### Identifying a crystal with a prescribed volume per atom among crystals that contain tantalum

The aim is to identify which of 10 crystals that contain tantalum has a volume per atom of 10.0 Å³, to within 0.3 Å³. The volume per atom is calculated with PBEsol in VASP, one candidate at a time.

The mean atomic mass of each candidate is already known and is listed in the following table.

| candidate | structure | mean atomic mass (u) |
|---|---|---|
| CsNaTa2O6 | Amm2 | 61.38 |
| TaNbMoP3 | R3 | 77.12 |
| Zr2TaGe6 | C222 | 88.80 |
| Ta3Nb3Sn2 | R32 | 132.37 |
| LaTaPb2O6 | C2/m | 83.03 |
| TaNbS5 | Immm | 62.02 |
| Ti2Ta | cubic Laves | 92.23 |
| HfTaGeO6 | Imm2 | 58.67 |
| Ti2Ta3C5 | I4/mmm | 69.86 |
| TaNb3VN5 | Cm | 58.06 |

Earlier results for crystals that contain tantalum show that those with a higher mean atomic mass mostly also have a larger volume per atom. This tendency guides the choice of candidates here.

1. The search begins with Zr2TaGe6, for which the calculation gives 17.0 Å³.
2. The result is above the target, which points to a crystal with a lower mean atomic mass. For TaNb3VN5, with a mean atomic mass of 58.06 u, the value obtained is 10.2 Å³.

As this value is within the tolerance of the target, the search is concluded, and this crystal is the one sought.